At what thickness of a film with (100) faces does K2S3 (Cmc2_1) have a mean nearest-neighbour distance of 2.4994 Å, within 0.0030 Å? This is determined by calculation, using PET-MAD-S 1.6 in UPET. For this study, calculations are possible at 3.7, 7.3, 11 and 14.7 Å and at no other setting.

The first run, at 14.7 Å, gives 2.5084 Å.

Because the first setting was at the edge of the range and its value was too high, the remaining settings all lie in one direction. 11 Å follows and returns 2.5049 Å.

The change was in the right direction but insufficient, so we went on to 7.3 Å, which gives 2.4984 Å.

The value falls within tolerance, which concludes the search after three runs.